### Search over pressure for the target minimum direct gap of RbPbCl3 (cubic perovskite)

At which pressure does the minimum direct gap of RbPbCl3 (cubic perovskite) reach 2.119 eV, within 0.020 eV? We answer this with revPBE calculations in ABINIT 10.8.3. All calculations use structures relaxed beforehand with r2SCAN. For this question, the workflow performs runs at 0, 0.5, 1 and 2 GPa and at no intermediate setting.

The first run, at 0 GPa, gives 2.205 eV. Because the first run already sits at an extreme setting and its value is too high, the search can only move in one direction. The next run takes 0.5 GPa and yields 2.123 eV. The target of 2.119 eV is met within the tolerance, so no further run is needed.